HgH4C3I2N (P-1): minimum direct gap controlled by pressure

The question is which pressure gives HgH4C3I2N (P-1) a minimum direct gap of 1.66 eV, allowing 0.05 eV. It is settled by r2SCAN+D4 calculations in the unnamed plane-wave code. Of all possible settings, only 0, 2, 4 and 8 GPa are covered by calculations.

The search begins at 0 GPa, with a result of 2.62 eV. Too high a value at the very first setting, which lies at one end of the range, leaves settings on one side only. Of these, 2 GPa is tried next and gives 2.09 eV. On a straight line through the previous two results the target falls at about 3.6 GPa. Running at 4 GPa, the nearest setting, gives 1.88 eV. The last two runs, joined by a straight line, point to roughly 6.1 GPa. 8 GPa is the closest setting available and yields 1.63 eV. That result meets the target of 1.66 eV within the tolerance, so no further runs are needed.